Suppose we need the volume per atom of TiB2 (P6/mmm) to be 8.439 Å³, within 0.020 Å³. Calculations with CHGNet 0.3.0 in the chgnet package tell us which pressure achieves this. Calculations are available only at the following settings: 0, 4, 8, 12 and 16 GPa.

The first run, at 8 GPa, gives 8.346 Å³. The value so far is too low. Since pressure lowers the volume per atom, the next setting to try is 4 GPa, which gives 8.444 Å³. That is close enough to the target of 8.439 Å³, and the search stops.